Tuning the mean nearest-neighbour distance of InTe (P-6m2) through the biaxial strain in the (0001) plane

At which biaxial strain in the (0001) plane does the mean nearest-neighbour distance of InTe (P-6m2) reach 2.8168 Å, within 0.0010 Å? Calculations with PET-OMat-S+D3(BJ) in UPET should answer this. Keep in mind that runs are restricted to -1.5, -0.75, 0, +0.75 and +1.5 %.

The first run, at 0 %, gives 2.8238 Å. So far the result is too high. We know that stretching a crystal usually moves its atoms apart. That points to -0.75 %, which gives 2.8189 Å.

The last step helped but fell short, so we go on to -1.5 %, which gives 2.8141 Å. This search comes up empty. The results for -1.5 % and -0.75 %, which are next to each other, bracket 2.8168 Å, but neither is within the tolerance. -0.75 % gets closest, at 2.8189 Å. A straight line between them crosses the target at roughly -1.08 %.